This part of the report searches 11 titanium vacancies for one with a defect formation energy of 4.266 eV, within 0.100 eV, and the defect formation energy of each candidate is calculated in turn with PET-OMat-S in UPET. The table below gives the outward shift of the neighbours for each candidate, taken from earlier calculations.

```
candidate  crystal structure                                       defect  mean outward shift of neighbours (Å)
TiTaC2                  R-3m                 Ti vacancy, cell of 27 atoms                                 0.055
Ti5Si3              P6_3/mcm   Ti vacancy (8-fold site), cell of 31 atoms                                -0.064
Ti5Ni4P4                I4/m  Ti vacancy (11-fold site), cell of 25 atoms                                -0.011
TiMo3N4             P6_3/mmc                 Ti vacancy, cell of 31 atoms                                 0.047
ZrTi3Si8                Amm2   Ti vacancy (site 1 of 2), cell of 35 atoms                                -0.080
TiNbAlC                P-6m2                 Ti vacancy, cell of 31 atoms                                 0.060
Ti6ZnSn                P-6m2   Ti vacancy (site 2 of 2), cell of 23 atoms                                -0.012
Ti                       hcp                 Ti vacancy, cell of 35 atoms                                 0.005
HfTiCN                   R3m                 Ti vacancy, cell of 27 atoms                                 0.104
Ti8Si7Ge                C2/m   Ti vacancy (site 1 of 3), cell of 31 atoms                                -0.057
TiPdGe                 P-62m                 Ti vacancy, cell of 26 atoms                                 0.003
```

Among titanium vacancies, previous results suggest that when the outward shift of the neighbours is larger, the defect formation energy is mostly higher too, so this relation was used to select candidates.

1. The search begins with the Ti vacancy in TiTaC2, for which the calculation gives 5.833 eV.
2. The value is above the target, so the search moves to a candidate with a smaller outward shift of the neighbours. This is the Ti vacancy in TiPdGe, whose outward shift of the neighbours is 0.003 Å, and it gives 2.031 eV.
3. A straight line through the last two results puts the target at an outward shift of the neighbours of about 0.034 Å. Of the remaining candidates, the Ti vacancy in TiMo3N4 comes closest with 0.047 Å, and it gives 4.210 eV.

As this falls within the allowed deviation from 4.266 eV, this crystal is the one that was sought, and the search stopped here.